### Biaxial strain in the (010) plane and the strain normal to the plane of GeSnN2 (Ima2)

This section asks one question. What biaxial strain in the (010) plane gives GeSnN2 (Ima2) a strain normal to the plane of 1.42 %, within 0.20 %? Runs with PBE in VASP 6.6.1 settle it. The available settings are -3, -1.5, +1.5 and +3 %. No others can be used.

We start at −3 %. The result is 1.88 %. The value so far is too high. It is known that a crystal that is stretched in a plane usually gets thinner across it. The next run therefore used −1.5 % and gave 0.92 %. No setting meets the target of 1.42 %. It falls between the results for −3 % and −1.5 %, which are neighbours. Both miss the tolerance. −3 % comes closest, at 1.88 %. Linear interpolation places the target near −2.3 %.